For Cs2CuSbF6 (P4/mmm), we seek the pressure at which the volume per atom comes to 17.4 Å³ within 0.2 Å³, using PET-OMAD-S calculations in UPET. Calculations are available only at 0, 2.5, 5 and 10 GPa, so the answer must be chosen from these settings.

The search begins at 0 GPa with a value of 18.7 Å³.

The value so far is too high. Since pressure lowers the volume per atom, the next run uses 2.5 GPa, which gives 17.3 Å³. The result is within the tolerance, which ends the search after two runs.